Using revPBE+D3(BJ) in Quantum ESPRESSO, we calculate the band gap of AlGaInAs3 (P3m1) at several settings of the shear strain between [0001] and [11-20], looking for the one that gives 0.21 eV within 0.01 eV. The geometry of each crystal comes from an earlier relaxation with PBEsol, a separate method. Runs are available at 0, +1.8, +3.6 and +5.4 % and at no other settings.

Our starting point is 0 %, which gives 0.30 eV. The value from the first run, made at the end of the range, is too high. The remaining settings all lie on one side, so +3.6 % comes next. It yields 0.25 eV. A straight line through the last two runs reaches the target at about +6.5 %. The nearest available setting is +5.4 %, which gives 0.21 eV. This lies within the tolerance, so we are done.